Using PBEsol in the unnamed code, we searched for the share of Te replaced by Se giving a maximum zone-centre vibration frequency of 246.5 cm⁻¹ for Cd3HgTe3S (R3m), to within 0.3 cm⁻¹. Only the settings 0, 33.3, 66.7 and 100 % were accessible to the calculations.

A first run at 100 % gave 256.6 cm⁻¹. With the first run at one end of the range and its value too high, the remaining settings all lay on one side. We ran 66.7 % next and obtained 250.1 cm⁻¹. Following a straight line through the previous two runs to about 48 %, we ran at the nearest setting, 33.3 %, and obtained 246.4 cm⁻¹. It was within the tolerance, so the search stopped there.